Matching a target maximum zone-centre phonon frequency without LO shift in Si3Ge (R3m) by varying the biaxial strain in the (0001) plane

The target is a maximum zone-centre phonon frequency without LO shift of 507 cm⁻¹ for Si3Ge (R3m), to within 2 cm⁻¹. Runs with PBEsol in VASP at different values of the biaxial strain in the (0001) plane are used to locate it. The available settings for this search are -2, -1, 0, +1 and +2 %, so the answer has to be taken from these alone.

We begin at -1 %, which yields 499 cm⁻¹. This is too low, and a single run does not show which way to go. A second run at 0 % gives 489 cm⁻¹.

A straight line through the last two runs reaches the target at about -1.8 %. The nearest available setting is -2 %, which gives 508 cm⁻¹. The result is close enough to the target of 507 cm⁻¹, and the search stops after three runs.